Which of 11 crystals that contain gallium has a band gap of 1.42 eV, within 0.08 eV? We calculate the band gap one candidate at a time with rSCAN in GPAW 26.7.0. The calculations start from structures already relaxed with PBEsol.

We start from the known mean atomic mass of all candidates:

| candidate | structure | mean atomic mass (u) |
|---|---|---|
| Al2GaInN4 | P3m1 | 36.8 |
| YScGaN3 | P3m1 | 40.9 |
| Ga2AsN | P-4m2 | 57.1 |
| GaInO3 | R-3 | 46.5 |
| Ga2HgTe4 | I-4 | 121.5 |
| Ga3InAs3P | Pm | 72.5 |
| Ga2O3 | R3m | 37.5 |
| ScGa2InO6 | Cm | 39.5 |
| Ga4As2PN | I-4 | 59.2 |
| AlGa3In2N6 | P3m1 | 45.8 |
| Ga2BAs3 | Cmc2_1 | 62.5 |

Earlier results for crystals that contain gallium show that those with a higher mean atomic mass mostly have a smaller band gap. We use this to guide the choice.

1. A first calculation for Ga3InAs3P yields 0.63 eV.
2. The value lies below the target, so the next candidate has a lower mean atomic mass: AlGa3In2N6 at 45.8 u, giving 1.37 eV.

That matches the target 1.42 eV within the tolerance, and the search stops at this crystal after two runs.